Sought: the pressure that gives InBSb2 (R3m) a density of states near the Fermi level of 0.245 states/eV per atom ± 0.005 states/eV per atom. Method: PBEsol. Program: GPAW. Calculations are available only at 0, 1.5, 3 and 4.5 GPa.

At 4.5 GPa, the calculation yields 0.332 states/eV per atom. The value from the first run, taken at the outermost setting, was too high. This left one side of the range open, and 3 GPa was tried next, with the result 0.274 states/eV per atom.

Since the change was in the right sense but too small, 0 GPa is tried next, giving 0.229 states/eV per atom. A straight line through the last two results puts the target near 1.1 GPa. At 1.5 GPa, the nearest setting available, the value is 0.243 states/eV per atom. This is within the tolerance of the target, and the search ends.